The aim of this part was to find the biaxial strain in the (0001) plane at which the strain normal to the plane of MgSiN2 (R3m) reached -0.5 %, within 0.1 %. To answer this, calculations were run with PBE in VASP 6.6.1. Calculations could be done only for the settings -3, -1.5, +1.5 and +3 %, and no values between or beyond these were available.

The search began at -1.5 %, with a result of 0.5 %. At this point the value was too high. From physics, a crystal that is stretched in a plane usually gets thinner across it. Following this, +3 % was run next and gave -1.0 %. The last two runs, joined by a straight line, pointed to about +1.5 %. Since the nearest available setting was +1.5 %, the run was made there. It gave -0.5 %. At +1.5 % the value was -0.5 %, which met the target. The search took three runs.